Objective: one of 11 crystals that contain zinc with a bulk modulus of 122 GPa, to within 3 GPa. Method: PET-MAD-S 1.6 in UPET, one candidate per run. For each candidate, the mean nearest-neighbour distance is available from earlier calculations and is given in the table below.

| candidate | structure | mean nearest-neighbour distance (Å) |
|---|---|---|
| Mg3ZnCd2Se3S3 | Cm | 2.46 |
| SrZnNF | P4/nmm | 2.27 |
| ZnGeCS | Pmm2 | 2.06 |
| ZnCdTe2 | P3m1 | 2.70 |
| Zn3Al3Sb2AsSe3 | Cm | 2.48 |
| ZnPb2Te3 | I4/mmm | 2.90 |
| MgZnO2 | Pmn2_1 | 1.97 |
| Li3Zn | Fm-3m | 2.76 |
| ThZn2 | P6/mmm | 2.83 |
| NaZnP | P6_3mc | 2.50 |
| Zn3Cd3Te4SeS | Pm | 2.58 |

The selection is guided by earlier results for crystals that contain zinc: in these, the bulk modulus mostly falls as the mean nearest-neighbour distance rises.

Starting with ZnCdTe2, the bulk modulus is 41 GPa. The last value lies below the target. Moving to a smaller mean nearest-neighbour distance, MgZnO2 (1.97 Å) is calculated, and 122 GPa is obtained. With this result, the crystal matching the target of 122 GPa is found.